## Tuning the volume per atom of Mg4TeSe3 (R3m) by biaxial strain in the (0001) plane

I ask at which biaxial strain in the (0001) plane the volume per atom of Mg4TeSe3 (R3m) reaches 28.432 Å³, within 0.060 Å³, and answer it with RPBE calculations in VASP. The available settings are limited to -3, -2, -1 and 0 %. No other settings can be run.

Beginning with -1 %, I get 29.185 Å³. I next try -2 %, because the current value is too high and stretching a crystal usually gives it more volume. The run gives 28.800 Å³.

The linear estimate through the last two points is -3.0 %. Taking the nearest available setting, -3 %, I obtain 28.414 Å³. With this value inside the tolerance, the search is complete after three runs.

The following table collects the runs I have described, kept in the order I ran them.

| strain (%) | volume per atom (Å³) |
|---|---|
| -1 | 29.185 |
| -2 | 28.800 |
| -3 | 28.414 |